Finding the biaxial strain in the (0001) plane that gives ZnHg4Se5 (R3m) a chosen in-plane stress

The question now is at which biaxial strain in the (0001) plane the in-plane stress of ZnHg4Se5 (R3m) reaches 0.89 GPa, to within 0.08 GPa. I answer it with PBEsol calculations in VASP. Runs are possible at -1, -0.5, +0.5 and +1 %, and at no other settings.

Starting at -0.5 %, I find -0.42 GPa. Since the value is too low and more stretching needs more tensile stress, I shift to +1 %. The result there is 0.84 GPa. That is within the tolerance, so I stop here.